# The electron affinity of AgGaS2 (I-42d) as a function of thickness of a film with (110) faces

Calculations with PBEsol, run in VASP, are used to locate the thickness of a film with (110) faces at which the electron affinity of AgGaS2 (I-42d) comes to 4.207 eV, with a tolerance of 0.005 eV. Calculations are available at 4, 6, 8 and 10 Å and at no other settings.

At 10 Å, the starting point, the result is 4.277 eV. Too high a value from the first run, made at the end of the available range, leaves only one direction open. The next run therefore uses 8 Å and gives 4.210 eV. This lies within the tolerance of the target, and the search ends after two runs.